# Strain along [0001] under uniaxial stress required for a target mean nearest-neighbour distance in Si4SnC5 (P3m1)

For Si4SnC5 (P3m1), runs with PBEsol in VASP 6.6.1 were used to locate the strain along [0001] under uniaxial stress that gives a mean nearest-neighbour distance of 1.8850 Å ± 0.0020 Å. Results exist for the settings -2, -1, 0, +1 and +2 % only. Intermediate settings were not computed.

The first run, at 0 %, gives 1.9029 Å.

As stretching a crystal usually moves its atoms apart, and the value obtained so far was too high, the search continued with -2 %. The result was 1.8837 Å.

The search therefore ends, having required two runs in total.

An interpolation between the runs places the exact value of 1.8850 Å near -1.86 %.